The aim here is to find the biaxial strain in the (0001) plane at which the density of GePbAs2 (R3m) comes to 6.04 g/cm³, within 0.01 g/cm³. Each step is a SevenNet-l3i5+D3(BJ) calculation run in SevenNet. Since calculations could be done at -1.6, -0.8, 0, +0.8 and +1.6 % only, the question must be answered among these values.

Starting at 0 %, we find 6.11 g/cm³.

+0.8 % is the next choice: the value is too high, and stretching a crystal usually lowers its density. It yields 6.04 g/cm³.

This lies within the tolerance, so 6.04 g/cm³ counts as reached after two runs in total.